### Pressure required for a target density of Si3N4 (Fd-3m)

Target: a density of 3.807 g/cm³ for Si3N4 (Fd-3m), within 0.010 g/cm³, set by pressure. Runs use GFN1-xTB in tblite 0.8.0. Calculations are available only at 0, 4, 8 and 16 GPa.

Starting at 0 GPa gives 3.691 g/cm³. With the value too low and given that pressure raises the density, the next run uses 8 GPa. It gives 3.806 g/cm³. The target 3.807 g/cm³ is met within the tolerance, which ends the search after two runs.